The task is to find, among 10 crystals that contain niobium, a crystal with a basal-plane product of resistivity and mean free path of 13.29 ×10⁻¹⁶ Ω m². The tolerance is 0.90 ×10⁻¹⁶ Ω m². The calculations use PBEsol in the unnamed plane-wave code, one candidate at a time.

For each candidate, earlier calculations provide the Fermi velocity. The table collects these values.

```
candidate  structure  mean Fermi velocity (×10⁵ m/s)
NbW2       CdI2 type                            8.03
NbWMo           I4mm                            8.05
TaNb          P4/nmm                            5.23
HfNbC            R3m                            3.89
NbAlCO          P3m1                            3.69
TiNbGe          P3m1                            2.96
Nb2CN           P3m1                            3.66
NbVBC           P3m1                            5.32
ZrNbN           P3m1                            3.29
Nb2B       CdI2 type                            3.89
```

We use a rule from earlier results for crystals that contain niobium. In these crystals, the basal-plane product of resistivity and mean free path mostly falls as the Fermi velocity rises. So a higher Fermi velocity points to a smaller basal-plane product of resistivity and mean free path.

The first crystal tried is NbW2. The result is 7.84 ×10⁻¹⁶ Ω m².

Since the result is too low, the next candidate has a lower Fermi velocity. It is NbVBC, whose Fermi velocity is 5.32 ×10⁵ m/s. The calculation gives 7.84 ×10⁻¹⁶ Ω m².

The result is too low. The search moves to a lower Fermi velocity. The next candidate is HfNbC, at 3.89 ×10⁵ m/s. It yields 12.25 ×10⁻¹⁶ Ω m².

A linear estimate suggests a Fermi velocity of about 3.55 ×10⁵ m/s. No remaining candidate is closer to this than Nb2CN, at 3.66 ×10⁵ m/s. The calculation gives 12.95 ×10⁻¹⁶ Ω m².

This value is close enough to 13.29 ×10⁻¹⁶ Ω m². The search is complete after four runs.